## A maximum zone-centre phonon frequency without LO shift to order: picking from crystals of four elements

To find which of 13 crystals of four elements reaches a maximum zone-centre phonon frequency without LO shift of 232.2 cm⁻¹, to within 20.0 cm⁻¹, the candidates go through PET-OMat-S calculations in UPET one at a time. Each candidate's bulk modulus has been calculated before. The values are as follows.

```
candidate           bulk modulus (GPa)
Ga2In3Sb4As (R3m)                 40.5
Co2Ni2Si7Ge (Fmm2)               146.9
Zr2Hf3CrN6 (P2/m)                247.1
Ni3Pt3SiGe2 (Pm)                 173.8
CaGaCuP2 (I-4m2)                  62.8
HfNiSiGe (P2_1/m)                127.8
HfPdRuSi2 (I-4m2)                180.6
Si6Ge7Sn2C (P3m1)                 67.1
CdHgSeS (Pmm2)                    46.5
Hf2CrWN2 (P4mm)                  255.8
Al3Ga3P2N4 (Cm)                  132.9
MnZnCd2O4 (P3m1)                 100.4
AlIn4As3P2 (R3m)                  54.3
```

The search is guided by earlier results for crystals of four elements, in which a higher bulk modulus usually came with a higher maximum zone-centre phonon frequency without LO shift.

The search starts with CaGaCuP2, whose maximum zone-centre phonon frequency without LO shift turns out to be 289.0 cm⁻¹.

That is too high, so the next candidate should have a lower bulk modulus: Ga2In3Sb4As, at 40.5 GPa. It gives 228.2 cm⁻¹.

That is close enough to the target to end the search, after two runs, with this crystal.